# The mean nearest-neighbour distance of Zr2Si3Sn2C3 (P3m1) as a function of pressure

Calculations with r2SCAN in GPAW are used to answer one question: at which pressure does Zr2Si3Sn2C3 (P3m1) reach a mean nearest-neighbour distance of 2.130 Å, within 0.001 Å? The choice is restricted. Runs are possible at 0, 2, 4 and 6 GPa, and not at values in between.

We start at 0 GPa. The result is 2.140 Å. Here the result is too high. Since pressure usually brings the atoms closer together, we can tell where to look rather than guess. The next run uses 4 GPa, and it yields 2.121 Å. Drawing a straight line through the last two results, we expect the target near 2.1 GPa. We run at 2 GPa, the closest setting available, and obtain 2.130 Å. The result lies within the tolerance, so no further runs are needed.

For reference, all of these runs are collected in the table that follows. They appear in the order in which they were carried out.

| pressure (GPa) | mean nearest-neighbour distance (Å) |
|---|---|
| 0 | 2.140 |
| 4 | 2.121 |
| 2 | 2.130 |